Dependence of the minimum direct gap of K2Se (antifluorite) on pressure

Question: at which pressure does the minimum direct gap of K2Se (antifluorite) reach 4.911 eV, within 0.020 eV? The answer is obtained from mBJ calculations in VASP 6.6.1. The calculations used structures previously relaxed with PBEsol. Calculations are available only at 0, 1, 2 and 3 GPa.

The search begins at 0 GPa with a result of 4.593 eV. Run 1 was placed at a boundary setting and returned a value below the target. All remaining candidates lie on one side of it. The next run, at 2 GPa, returned 4.919 eV. This satisfies the tolerance for the target value 4.911 eV, and the search ends after two runs.